The aim is to find the strain along [010] under uniaxial stress at which Al5CoNi3Ru (Amm2) attains a volume per atom of 12.36 Å³ (tolerance 0.02 Å³). Calculations with PET-OMat-S in UPET are used to answer this. Only the settings -3, -1.5, 0, +1.5 and +3 % are accessible to the calculations.

The run at +3 % returns 12.46 Å³.

At this stage the result is too high. It is known that stretching a crystal usually gives it more volume. The search therefore moves to 0 %, where the value is 12.29 Å³.

From the last two runs, a linear estimate puts the target at approximately +1.2 %. The nearest setting that can be used is +1.5 %, which gives 12.37 Å³.

The value is sufficiently close to the target of 12.36 Å³, and the search is complete after three runs.